Among 10 films with (11-20) faces, the aim is to find one with an ionisation energy of 5.288 eV, within 0.070 eV. The ionisation energy is calculated with HSE06 in VASP, one candidate at a time. Before these calculations, all structures had been relaxed with PBE.

The starting point is the band gap of each candidate, taken from earlier calculations. The table lists them.

```
candidate          crystal structure                   film  band gap (eV)
LiScS2(11-20)                   R-3m                  7.4 Å           3.09
GaInSb2(11-20)                  P3m1                  6.8 Å           1.10
Al2CS(11-20)                     R3m                  6.9 Å           1.91
AlGaCu2O4(11-20)               P-3m1                  7.4 Å           2.29
CdHgS2(11-20)                    R3m                  8.4 Å           2.00
Cs2PdC2(11-20)                 P-3m1                  5.8 Å           1.24
Na3BrCl2(11-20)                P-6m2                  4.0 Å           5.96
ZnCdHgSe3(11-20)                P3m1                  4.3 Å           2.55
Mg2SeS(11-20)                    R3m                 10.3 Å           3.77
In6BiSb3P2(11-20)                  –  7 Å, P at the surface           0.84
```

Earlier work on films with (11-20) faces links the band gap to the ionisation energy. Where the band gap is larger, the ionisation energy is mostly higher as well. This guides the selection. The first candidate is LiScS2(11-20). Its ionisation energy comes out as 6.084 eV. This result is too high. A crystal with a smaller band gap is taken next. This is ZnCdHgSe3(11-20), with a band gap of 2.55 eV, and it gives 6.242 eV. With ZnCdHgSe3(11-20), the value moved away from the target instead of toward it. The band gap does not account for everything. The search is continued. Since the result is too high, a candidate with a smaller band gap is chosen. Al2CS(11-20) has a band gap of 1.91 eV and gives 5.321 eV. This is the crystal that was looked for. No further candidate needs to be examined.